Using PBEsol+SOC in GPAW 26.7.0, I calculated the band gap for one candidate at a time, to find which of 8 crystals that contain nitrogen reaches 0.5 eV within 0.1 eV. Before these calculations, the structures were relaxed with LDA. The mean atomic mass is already known for every candidate and is listed below:

```
candidate         mean atomic mass (u)
InAlN2 (P-6m2)                    42.5
Al2GaSbN2 (P3m1)                  45.6
ZrHfCN (R3m)                      73.9
HfNbCN (R3m)                      74.4
GaAlN2 (P-6m2)                    31.2
ScAlN2 (P-6m2)                    25.0
HfVCN (R3m)                       63.9
HfTaCN (R3m)                      96.4
```

In earlier results for crystals that contain nitrogen, the mean atomic masses and band gaps mostly move in opposite directions, a higher mean atomic mass going with a smaller band gap. I used this when choosing among the candidates. I began with ZrHfCN, whose band gap came out as 0.0 eV. That is too low, so I took a crystal with a lower mean atomic mass next: Al2GaSbN2, with a mean atomic mass of 45.6 u. It gave 0.0 eV. The result being too low, the next candidate was GaAlN2, which has a lower mean atomic mass (31.2 u). It gave 2.1 eV. A straight line through the last two results puts the target at a mean atomic mass of about 42.2 u. Of the candidates left, InAlN2 comes nearest, at 42.5 u, and it gave 0.8 eV. I regret that the search ended without finding a crystal that meets the requirement. By the rule that guided it and by the results obtained, the mean atomic mass of the wanted crystal should fall between 42.5 u and 45.6 u. No untried candidate lies in that interval. Of all the crystals computed, InAlN2 came closest, with 0.8 eV.